Calculations with HSEsol, performed in the unnamed plane-wave code, are used to determine the pressure at which Cr2Al (I4/mmm) attains a lattice parameter a of 2.874 Å, within 0.001 Å. The setting can take only the values 0, 2, 4 and 6 GPa, and no others are available for calculation.

The search begins at 6 GPa, where the result is 2.859 Å.

At this stage the result was too low. It is known that pressure usually shortens the lattice parameters. Accordingly, the search moved to 4 GPa, where the calculated value was 2.866 Å.

The straight line through the two most recent points crosses the target at about 1.7 GPa. A run at 2 GPa, the nearest available setting, gives 2.873 Å.

This satisfies the tolerance. In total the search comprised three runs.